The aim is to find, among 11 films that contain strontium, one with an electron affinity of 2.29 eV, within 0.05 eV. We calculate the electron affinity for one candidate at a time with HSE06@PBE in GPAW. For the structures, we relied on a prior relaxation with r2SCAN. Here is the band gap for each candidate, taken from earlier calculations.

```
candidate       crystal structure    film  band gap (eV)
SrC2(110)                  I4/mmm   5.8 Å           3.26
Sr3P4(010)                   Fdd2  12.9 Å           1.58
SrZrO3(001)                  Pnma   5.8 Å           4.86
Sr4MgZnN4(100)               Cmmm   5.4 Å           1.15
SrH2(001)                    Pnma  10.8 Å           4.03
SrS(110)                rock salt   8.5 Å           3.14
SrBi2O6(11-20)              P-31m   5.6 Å           2.47
KSrCO3F(11-20)              P-6m2  13.1 Å           5.33
SrZn2N2(11-20)              P-3m1   3.6 Å           1.39
SrAgSF(100)                P4/nmm   8.1 Å           1.92
SrCaZn4P4(010)               C2/m   4.0 Å           2.34
```

Since earlier results for films that contain strontium show a larger band gap mostly going with a smaller electron affinity, the search follows that pattern when choosing candidates. The first candidate is KSrCO3F(11-20), with an electron affinity of 1.52 eV. The result is below the target, so the next candidate should have a smaller band gap. SrH2(001), with 4.03 eV, comes out at 1.03 eV. The rule of thumb fails for SrH2(001), whose result is further from the target. So the band gap alone isn't enough, and the search continues. Since that is too low, we pick SrBi2O6(11-20), whose band gap is smaller at 2.47 eV. Its result is 5.95 eV. A linear estimate from the last two results points to a band gap of about 3.63 eV. The closest remaining candidate is SrC2(110), at 3.26 eV, and it gives 2.27 eV. This crystal is the one we were after, and the search ends.